Picking out a crystal of wanted density from crystals of three elements

The goal is a density of 5.1 g/cm³, within 0.3 g/cm³, among 10 crystals of three elements. Each candidate is calculated in turn, using r2SCAN in the unnamed code.

The table below lists the mean atomic mass of each candidate, which is already known.

| candidate | structure | mean atomic mass (u) |
|---|---|---|
| Al2AsP | P-4m2 | 40 |
| HfTiN2 | R-3m | 64 |
| Y3Sc4N7 | R-3m | 39 |
| WSiGe | F222 | 95 |
| In4Te5O | Cm | 111 |
| Si5GeN8 | I-4 | 23 |
| Cd3Cl4F2 | I4/mmm | 57 |
| La6MgPb | Cm | 133 |
| NiPdO2 | R-3m | 49 |
| Ti3Co4Rh | R-3m | 60 |

Among crystals of three elements, a higher mean atomic mass has mostly gone with a higher density in earlier results, and the search uses this as a guide.

Starting from HfTiN2, the calculated density is 10.0 g/cm³.

With the result too high, we turn to Si5GeN8, which has a lower mean atomic mass (23 u). Result: 3.9 g/cm³.

The linear estimate from the last two results is a mean atomic mass of about 31 u. Y3Sc4N7, with 39 u, is nearest among those left and gives 5.1 g/cm³.

The search is therefore over: this crystal meets 5.1 g/cm³.